Calculations with PET-OMat-S+D3(BJ) in UPET are used to find the share of Zr replaced by Ti at which ZrZnN2 (P3m1) has a lattice parameter a of 3.248 Å, within 0.010 Å. The set of permitted settings is limited to 0, 33.3, 66.7 and 100 %.

A first calculation at 33.3 % gives 3.214 Å. Too low, but a single run cannot show which way to move. The second run, at 100 %, yields 3.067 Å. The last step increased the distance to the target. Switching sides to 0 % gives 3.275 Å. Between 0 % and 33.3 % the result passes the target of 3.248 Å, but both values stay outside the tolerance and no further setting is available. The best result is 3.275 Å, at 0 %. A straight line through the two results reaches the target at about 15 %.